## Tuning the lattice parameter c of In4AsP3 (Amm2) by varying the share of In replaced by Ga

Search over share of In replaced by Ga for In4AsP3 (Amm2), target lattice parameter c 11.0150 Å within 0.0400 Å, using PET-MAD-S 1.6 in UPET. Settings other than 0, 25, 50, 75 and 100 % cannot be run.

The first setting, 25 %, gives 11.7155 Å.

The result is too high. To find the direction, a run at 0 % follows: 11.9168 Å.

Wrong direction. Next 50 %, on the other side: 11.5520 Å.

Moving further the same way, to 75 %: 11.2741 Å.

A straight line through the last two runs reaches the target near 98 %. The nearest available setting is 100 %, which gives 11.0178 Å.

The target of 11.0150 Å is met within tolerance, so the search stops here.